### Screening germanium-doped crystals that contain nitrogen for a target maximum gap near the Fermi level

Goal: a maximum gap near the Fermi level of 0.73 eV, within 0.10 eV, among 11 germanium-doped crystals that contain nitrogen. Method r2SCAN, program unnamed, one crystal per run. Distance to the site's neighbours for each candidate, from earlier calculations:

| candidate | crystal structure | defect | mean distance to neighbours (Å) |
|---|---|---|---|
| AlGa5N6 | P3m1 | Ge-doped, cell of 48 atoms | 1.9092 |
| CuPN2 | I-42d | Ge-doped, cell of 32 atoms | 2.1657 |
| GaN | wurtzite | Ge-doped, cell of 36 atoms | 1.8983 |
| AlIn3N4 | Pm | Ge-doped, cell of 32 atoms | 1.9243 |
| Al2GaInN4 | Cm | Ge-doped, cell of 32 atoms | 1.9111 |
| AlN | zinc blende | Ge-doped, cell of 54 atoms | 1.8819 |
| MgCN2 | R-3m | Ge-doped, cell of 64 atoms | 1.7457 |
| Y2ScInN4 | I-4m2 | Ge-doped, cell of 32 atoms | 2.3634 |
| Al5In3N8 | Pm | Ge-doped, cell of 32 atoms | 1.9142 |
| Ga2InN3 | P3m1 | Ge-doped, cell of 36 atoms | 1.8629 |
| MgGa2SiN4 | I-42m | Ge-doped, cell of 40 atoms | 1.9120 |

Earlier results for germanium-doped crystals that contain nitrogen show that a larger distance to the site's neighbours mostly goes with a smaller maximum gap near the Fermi level. This guides the choice of candidates here. The first candidate, Ge-doped CuPN2, gives 0.89 eV. Too high, so the search moves to a larger distance to the site's neighbours. Ge-doped Y2ScInN4, with 2.3634 Å, gives 0.69 eV. This crystal fits. No further candidates checked.